Goal: the share of Te replaced by P that brings the lattice parameter a of GaCuTe2 (R3m) to 4.16 Å, within 0.01 Å. Each run is a calculation with PBEsol in the unnamed code. Runs are possible only at the following settings: 0, 7.14, 12.5 and 25 %.

I start at 7.14 %, which gives 4.20 Å.

This is above the target. To see how the value responds, I run at 25 % as well and get 4.05 Å.

From the last two runs, a linear estimate gives 11.9 %. The closest setting available is 12.5 %, and it gives 4.16 Å.

This meets the target of 4.16 Å within the tolerance, which ends the search.